Finding the strain along [11-20] under uniaxial stress at which Mg6ZnO7 (R-3m) reaches a target volume per atom

For Mg6ZnO7 (R-3m), the strain along [11-20] under uniaxial stress is sought at which the volume per atom equals 9.554 Å³ to within 0.007 Å³. The runs use rigid-ion Morse in LAMMPS. Calculations can be done at -1, 0, +1 and +2 % and at no other setting.

At +1 %, the first run gives 9.507 Å³. It is known that stretching a crystal usually gives it more volume. With the current value too low, the search continues at +2 %, which yields 9.556 Å³. The result lies close enough to 9.554 Å³, so the search stops after two runs.